This section identifies which of 16 crystals that contain silicon has a band gap of 4.641 eV, within 0.200 eV. We calculated candidates one by one with rSCAN in GPAW. We took the structures from earlier relaxations with PBEsol. The mean atomic mass of each candidate is known and given in the table.

| candidate | structure | mean atomic mass (u) |
|---|---|---|
| SiO2 | P3_121 | 20 |
| SiC | wurtzite | 20 |
| Si7Sn9 | Pm | 79 |
| Ti3NbSi8 | Pmm2 | 38 |
| Ta3NiSi4 | Pm | 89 |
| BaSi | Cmcm | 83 |
| NaSi2N3 | Cmc2_1 | 20 |
| HfSiO4 | Cmmm | 45 |
| Al2SiO5 | Pnma | 20 |
| PtSi | Pnma | 112 |
| TiSi2O6 | C222 | 22 |
| SiGe2Pb | Pmm2 | 95 |
| Si3PbC4 | P3m1 | 42 |
| TaNbIr4Mo2Si4 | Pm | 112 |
| SiPbC2 | P-4m2 | 65 |
| SiGe | Pm | 50 |

We guided the choice by a trend seen in earlier results for crystals that contain silicon. Those with a higher mean atomic mass mostly show a smaller band gap. We began with Ta3NiSi4, which gives 0.000 eV. The value is too low. The next candidate, TiSi2O6, has a lower mean atomic mass of 22 u and gives 4.688 eV. This crystal meets the target of 4.641 eV, and the search ends.